The task is to find the thickness of a hydrogen-capped film with (110) faces that brings the electron affinity of Sn (diamond) to 4.15 eV within 0.03 eV. To this end, calculations were performed with PBEsol in Quantum ESPRESSO 7.5. Only the settings 4.6, 6.9, 9.3 and 11.6 Å are open to calculation in the present work.

The initial run was made at 4.6 Å and produced 3.56 eV.

The starting setting was the most extreme one available. Its value fell short of the target. Settings on the far side do not exist, so the search moved the other way. With 9.3 Å, the value is 3.98 eV.

The direction of the last step was correct, but its size was not sufficient. Proceeding further to 11.6 Å gave 4.15 eV.

This value agrees with the target of 4.15 eV within the tolerance, and the search ends here.